## Matching a wanted work function within films with (10-10) faces that contain tellurium

The aim is to find, among 15 films with (10-10) faces that contain tellurium, one with a work function of 4.696 eV to within 0.040 eV. Each candidate is calculated in turn with PBEsol in Quantum ESPRESSO 7.5. Earlier calculations already provide the mean nearest-neighbour distance for every candidate, listed here.

\begin{tabular}{lrrr}
\hline
candidate & crystal structure & film & mean nearest-neighbour distance (Å) \\
\hline
CrPtTe2(10-10) & P-3m1 & 10.9 Å & 2.7193 \\
HgTe(10-10) & P3\_221 & 9.1 Å & 2.7696 \\
NiTe(10-10) & NiAs type & 3.4 Å & 2.5760 \\
Pd3Te4S2(10-10) & – & 10 Å, S at the surface & 2.5535 \\
Pd3Te4Se2(10-10) & – & 10 Å, Se at the surface & 2.6034 \\
MnPdTe2(10-10) & P-3m1 & 14.3 Å & 2.7435 \\
Ni3Te4Cl2(10-10) & – & 10 Å, Cl at the surface & 2.4614 \\
Cr3Te2S(10-10) & – & 10 Å, S at the surface & 2.6701 \\
Ni3Te4I2(10-10) & – & 10 Å, I at the surface & 2.5490 \\
PdTe2(10-10) & – & 10 Å, Te at the surface & 2.6511 \\
Ni3P2Te4(10-10) & – & 10 Å, P at the surface & 2.3842 \\
TlMo3Te3(10-10) & P6\_3/m & 8.2 Å & 2.8020 \\
CrTe(10-10) & NiAs type & 10.5 Å & 2.7718 \\
MnFeTe2(10-10) & P-3m1 & 7.0 Å & 2.5370 \\
PdTe(10-10) & NiAs type & 3.6 Å & 2.6991 \\
\hline
\end{tabular}

The choice is guided by earlier results for films with (10-10) faces that contain tellurium: where the mean nearest-neighbour distance is larger, the work function is mostly smaller. The first result, for Pd3Te4S2(10-10), is 5.493 eV. This is too high, so the next candidate has a larger mean nearest-neighbour distance: HgTe(10-10), with 2.7696 Å. It gives 4.476 eV. From the last two results, a linear estimate points to a mean nearest-neighbour distance of roughly 2.7229 Å. Among those left, CrPtTe2(10-10) is closest with 2.7193 Å. It returns 4.670 eV. The result is close enough to 4.696 eV, and this crystal completes the search.